### Finding the biaxial strain in the (001) plane that gives Sn (I4_1/amd) a chosen Fermi velocity

We want to find the biaxial strain in the (001) plane at which Sn (I4_1/amd) has a Fermi velocity of 11.938 ×10⁵ m/s, give or take 0.020 ×10⁵ m/s. To find it, we run PBE calculations in VASP. The available settings are limited to 0, +1.5, +3 and +4.5 %.

Starting at 0 %, the result is 12.304 ×10⁵ m/s.

The value from the first run, made at one end of the range of settings, is too high. The remaining candidates all lie on one side of it. Taking +3 % next, we get 12.143 ×10⁵ m/s.

The step was in the right direction, so we keep going and run at +4.5 %. The result is 11.946 ×10⁵ m/s.

The search is complete after three runs. The setting +4.5 % gives 11.946 ×10⁵ m/s, which meets the target of 11.938 ×10⁵ m/s.